SiC (zinc blende): choice of thickness of a hydrogen-capped film with (110) faces for a target band gap

For SiC (zinc blende), the thickness of a hydrogen-capped film with (110) faces is varied until the band gap comes within 0.020 eV of 3.688 eV. All runs use PBE0@PBE in GPAW 26.7.0. r2SCAN was used for the preceding structure relaxation. No setting other than 4.6, 6.2, 7.7 and 9.2 Å is open for a run.

The first calculation is done at 4.6 Å. It gives 4.404 eV. The search began at the end of the range. That first value was too high. So the remaining settings all lie on one side. Next comes 6.2 Å, which gives 4.101 eV.

The last step went the right way but not far enough. The next run is at 7.7 Å, further on. It gives 3.681 eV. This is within the tolerance of the target. The search ends.

The complete set of runs is tabulated here in sequence.

| thickness (Å) | band gap (eV) |
|---|---|
| 4.6 | 4.404 |
| 6.2 | 4.101 |
| 7.7 | 3.681 |